For Al2O3 (R-3c) I look for the share of Al replaced by Y that brings the band gap to 5.85 eV within 0.09 eV. The runs are r2SCAN calculations done in the unnamed plane-wave code. Calculations can be done at 0, 25, 50, 75 and 100 % and at no other settings.

The run at 75 % comes first and gives 5.25 eV. The value is below the target. A single run does not tell me the direction, so I try 25 % next and get 5.89 eV. The result falls inside the tolerance, and I stop the search at this point. Exactly 5.85 eV would, by interpolation between the runs, lie at about 28.1 %.